Runs with SevenNet-0 in SevenNet 0.13.0 determine the share of In replaced by La at which ScIn3O6 (R3) has a volume per atom of 14.42 Å³, within 0.20 Å³. Only the settings 0, 33.3, 66.7 and 100 % are available for this search.

A first run at 100 % returns 16.11 Å³.

The first result, from a setting at the end of the range, lies above the target. The remaining settings all lie on one side, and the search picks 66.7 % from them. This run returns 14.32 Å³.

This result is close enough to 14.42 Å³, and the search ends after two runs.